Worked exercise: using PBEsol in Quantum ESPRESSO, determine the biaxial strain in the (001) plane for which the Fermi velocity of Ta (bcc) equals 6.067 ×10⁵ m/s to within 0.010 ×10⁵ m/s. We are restricted to the settings -2, -1, 0, +1 and +2 %, since runs are possible at these and at no others.

Starting at −1 %, the result is 6.184 ×10⁵ m/s. The value is above the target. One run alone does not show the direction to move in, so we try −2 % next and obtain 6.186 ×10⁵ m/s. The direction was wrong, so 0 %, on the opposite side, comes next, giving 6.161 ×10⁵ m/s. Not far enough yet, although the direction is right. A run further on, at +2 %, returns 5.888 ×10⁵ m/s. Drawing a straight line through the two most recent results, we expect the target near +0.7 %. We therefore run at +1 %, the closest setting to hand, and obtain 6.069 ×10⁵ m/s. This is within the tolerance, so the search stops here.